Find the share of Sn replaced by In for which the mean nearest-neighbour distance of Ag7Au2Sn3 (Amm2) equals 2.9115 Å, within 0.0007 Å. The calculations use PET-MAD-S 1.6 and run in UPET. The runs can be done at 0, 33.3, 66.7 and 100 %. No other settings are possible.

At 33.3 %, the first calculation gives 2.9127 Å. The value is above the target. We do not yet know the direction. A second run at 66.7 % gives 2.9110 Å. This is within the tolerance, so the search ends.